Calculations with PBE, run in VASP, are used to locate the biaxial strain in the (0001) plane at which the density of IrSn (NiAs type) comes to 12.764 g/cm³, with a tolerance of 0.020 g/cm³. Calculations are available at -1.6, -0.8, 0, +0.8 and +1.6 % and at no other settings.

Starting at 0 % gives a value of 13.004 g/cm³.
So far the result is too high. It is known that stretching a crystal usually lowers its density, and this points the search toward +1.6 %. The value there is 12.759 g/cm³.
The target of 12.764 g/cm³ is thereby met within the tolerance, after two runs in all.